Using the unnamed code with PBE+D3(BJ), a series of runs for VBrCl (Cm) was made to locate the strain along [100] under uniaxial stress that gives a mean nearest-neighbour distance of 2.5131 Å to within 0.0006 Å. Runs are restricted to -1, -0.5, 0, +0.5 and +1 %.

At +1 %, the initial value is 2.5164 Å. The value obtained so far is too high. Since stretching a crystal usually moves its atoms apart, the next run uses 0 %, which gives 2.5103 Å. A linear estimate from the last two points puts the target near +0.46 %, so the next run is at +0.5 %, the closest available setting. It yields 2.5133 Å. The result meets the target of 2.5131 Å within the tolerance, which ends the search.

Listed in the following table, in the order in which they were carried out, are all runs described above.

```
strain (%)  mean nearest-neighbour distance (Å)
1                                        2.5164
0                                        2.5103
0.5                                      2.5133
```